The task is to find the pressure at which AlGaBN3 (P3m1) has a minimum direct gap of 3.35 eV, within 0.01 eV. I use PBEsol in the unnamed plane-wave code for the calculations. For this exercise, runs are possible at 0, 2.5, 5, 7.5 and 10 GPa only.

At 0 GPa, the first result is 3.28 eV. My first run already used a setting at one end of the range, and its value came out too low. That leaves only settings on one side, so I try 2.5 GPa next. It gives 3.35 eV. The result lies within the tolerance, so I am done after two runs.